At which biaxial strain in the (100) plane does the volume per atom of BaSrO4 (Cmmm) reach 14.992 Å³, within 0.020 Å³? This section answers the question with PBEsol+D3 calculations in SIESTA. You may choose only among -1, -0.5, 0, +0.5 and +1 %, since no other settings can be run.

We start at 0 %. This gives 14.891 Å³. We know that stretching a crystal usually gives it more volume. With the current value too low, this points to +0.5 % as the next setting, which gives 15.005 Å³. This meets the tolerance, and the search finishes.